Which of 16 films that contain tellurium has an ionisation energy of 4.741 eV within 0.050 eV? Candidates calculated in turn with WC using GPAW 26.7.0. Structures relaxed beforehand with PBEsol. Band gap for each candidate, from earlier calculations:

| candidate | crystal structure | film | band gap (eV) |
|---|---|---|---|
| TeO2(101) | P4_12_12 | 12.2 Å | 2.43 |
| Na3PTeS3(001) | – | 14 Å, Te at the surface | 1.64 |
| Zn2Cd2TeS3(11-20) | – | 8 Å, Te at the surface | 2.15 |
| Mg2ZnHg2Te5(010) | Cm | 9.0 Å | 1.46 |
| CdTe(10-10) | wurtzite | 15.8 Å | 1.15 |
| MgZnTe2(11-20) | P3m1 | 4.4 Å | 3.02 |
| Sb4Te5Se(010) | C2/m | 4.2 Å | 1.14 |
| HgCdTe2(11-20) | R3m | 9.2 Å | 1.01 |
| InTe(110) | C2/m | 12.4 Å | 0.20 |
| Ge3TeSeS(11-20) | P3m1 | 9.9 Å | 0.60 |
| Mg3Te2S(11-20) | P-3m1 | 10.0 Å | 0.44 |
| Ga10Hg5Te4Se6(010) | – | 9 Å, Te at the surface | 0.51 |
| Sb4Te3Se3(010) | C2/m | 4.1 Å | 1.33 |
| Hg2TeSe(110) | – | 9 Å, Te at the surface | 0.48 |
| Sn2Pb3Te3Se2(010) | Imm2 | 12.5 Å | 0.53 |
| Mg3HgTe2S2(11-20) | P3m1 | 8.6 Å | 1.83 |

Guide for the search: in earlier results for films that contain tellurium, ionisation energy mostly rises with band gap, a larger band gap going with a higher ionisation energy.

First candidate: Mg2ZnHg2Te5(010). Ionisation energy: 5.333 eV. Too high, so the search moves to a smaller band gap. Ga10Hg5Te4Se6(010), with 0.51 eV, gives 4.723 eV. That meets the target of 4.741 eV, so this crystal is the one looked for. Stopped after two runs.